# Screening crystals of space group R-3 by band gap

The task is to find which of 12 crystals of space group R-3 has a band gap of 2.6 eV, to within 0.2 eV. Calculations with r2SCAN in VASP give the band gap of one candidate at a time.

The table below collects the formation energy of every candidate, taken from earlier calculations.

| candidate | formation energy (eV/atom) |
|---|---|
| LaScB2S6 | −1.361 |
| NiPt3As8 | −0.513 |
| TiZnO3 | −2.692 |
| KAsF6 | −2.644 |
| Na2MgC2O6 | −2.076 |
| CaHgC2O6 | −1.752 |
| NbCuO3 | −2.124 |
| NaLa2FeO6 | −2.705 |
| In6WO12 | −1.965 |
| Mg6WTeO12 | −2.599 |
| CuAg4AuSn6 | 0.055 |
| V6Mo | −0.043 |

The choice follows a trend from earlier results for crystals of space group R-3: those with a higher formation energy mostly have a smaller band gap.

A calculation for Mg6WTeO12, the first candidate, yields 3.9 eV.

To bring the result down, the next candidate is In6WO12, whose formation energy of −1.965 eV/atom is higher. It gives 2.7 eV.

The search therefore ends with this crystal, after two runs.